Finding the biaxial strain in the (10-10) plane that gives Cr2AlC (P6_3/mmc) a chosen mean nearest-neighbour distance

For Cr2AlC (P6_3/mmc), I searched for the biaxial strain in the (10-10) plane that gives a mean nearest-neighbour distance of 2.101 Å within 0.002 Å, using calculations with vdW-DF-cx in VASP 6.6.1. Runs were possible only at -2, -1, 0, +1 and +2 %, so I had to choose from these values.

My first run, at +2 %, gave 2.133 Å. Because stretching a crystal usually moves its atoms apart, and my value was too high, I tried +1 % next and obtained 2.130 Å. Since the change was in the right direction but too small, I continued to 0 % and got 2.127 Å. To go further in the same direction, I ran −1 % next and obtained 2.114 Å. Using the last two runs for a linear estimate, I expected the target at roughly −2.0 %. At −2 %, the closest setting I had, the result was 2.101 Å. The result is within the tolerance, which ended the search after five runs.